For Hf2TiSe5S (P3m1), which biaxial strain in the (0001) plane gives a density of 6.410 g/cm³? Within 0.007 g/cm³ is close enough. Calculations with r2SCAN+D3(BJ) in VASP 6.6.1 will tell. We can only run the calculations at 0, +0.5, +1 and +1.5 %.

To begin, we take +1.5 %. This yields 6.367 g/cm³. So far the value is too low. Since stretching a crystal usually lowers its density, the search moves to +1 %. The result is 6.414 g/cm³.

This is within the tolerance, so the search ends. If the runs are interpolated, exactly 6.410 g/cm³ falls at about +1.043 %.